We are looking for a crystal with an elastic constant C44 of 34.6 GPa, within 3.0 GPa, among 12 crystals of three elements. The elastic constant C44 of each candidate is calculated with PET-OMat-S in UPET 0.3.1, one by one.

The table below collects the volume per atom of each candidate, taken from earlier calculations.

```
candidate	structure	volume per atom (Å³)
CuAgSn	half-Heusler	19.77
TiGa5Fe2	I4/mmm	14.40
Pt2RhIr	P3m1	14.98
Co8NiRu	P3m1	11.22
VWSi	half-Heusler	17.29
TiNb2Mo3	P4/mmm	16.58
NiIrAs	P4/nmm	13.58
CsHgCl3	cubic perovskite	31.49
RbRu2O6	Fd-3m	14.56
Ti3NbC4	P-43m	13.56
In2Pd9Sn	P-3m1	16.46
ReMoO6	P4mm	13.88
```

Earlier results for crystals of three elements offer a useful guide: those with a larger volume per atom mostly have a lower elastic constant C44.

Pt2RhIr goes first, and its elastic constant C44 comes out at 50.6 GPa. The value lies above the target. A crystal with a larger volume per atom should help, so VWSi (17.29 Å³) is next, giving 0.7 GPa. The last two results, joined by a straight line, reach the target at a volume per atom of about 15.72 Å³. Among the remaining crystals, In2Pd9Sn is nearest with 16.46 Å³, giving 34.6 GPa. This crystal fits the target of 34.6 GPa, and the search ends here.